The aim is a mean nearest-neighbour distance of 2.140 Å for MgMnO2 (P2_1/m), within 0.001 Å, and the shear strain between [100] and [010] needed for it is determined by calculation (rigid-ion Morse, LAMMPS). The choice of setting is confined to 0, +0.75, +1.5 and +2.25 %, as runs cannot be performed anywhere else.

A first run was made at 0 %, giving 2.145 Å.

As the value from the first run, made at the edge of the available settings, was too high, only settings on one side are left to be considered. The run with +0.75 % gives 2.144 Å.

The next run was made further along, at +1.5 %, because the last step had not gone far enough. It gave 2.140 Å.

This agrees with the target of 2.140 Å within the tolerance. The search is therefore completed, after three runs.